Calculations with PET-OMat-S in UPET 0.3.1 were used to find the pressure that brought the lattice parameter a of TiNiSi (half-Heusler) to 5.4674 Å, within 0.0070 Å. The runs were limited to 0, 5, 10 and 15 GPa. No other settings were possible.

A first calculation at 0 GPa gave 5.5769 Å. Since the value was too high and pressure usually shortens the lattice parameters, the setting was moved to 5 GPa. That run gave 5.5146 Å.

A straight line through the last two runs reached the target at about 8.8 GPa. The nearest available setting was 10 GPa, which gave 5.4692 Å. This result was close enough to the target of 5.4674 Å, within the tolerance, and the search was finished.